### A crystal with a chosen minimum direct gap among crystals that contain selenium

Which of 8 crystals that contain selenium has a minimum direct gap of 0.485 eV, within 0.020 eV? We calculate the minimum direct gap for one candidate at a time, using LDA in CP2K.

The mean atomic mass of each candidate is already known. It is listed below.

```
candidate   structure  mean atomic mass (u)
Zn2TeSe           R3m                    84
Zn3HgSe2S2       P3m1                    77
Na2ZnSe2         Ibam                    54
Mo2Se3S          P3m1                    77
Mg3ZnSe4         R-3m                    57
Mo4Te2SeS5         Cm                    73
InSbSe3           R3m                    95
SnPbSeC           R3m                   104
```

Among crystals that contain selenium, a higher mean atomic mass mostly goes with a smaller minimum direct gap. This is known from earlier results. It guided my choice.

Our first candidate is Mg3ZnSe4, with a calculated minimum direct gap of 0.996 eV. This is too high. So we pick a crystal with a higher mean atomic mass: Zn3HgSe2S2, with 77 u. It gives 0.645 eV. From the last two results, a straight line suggests a mean atomic mass near 86 u. We take Zn2TeSe, whose mean atomic mass is 84 u. The result is 0.479 eV. It meets the target within the tolerance. The search needed three runs to find this crystal.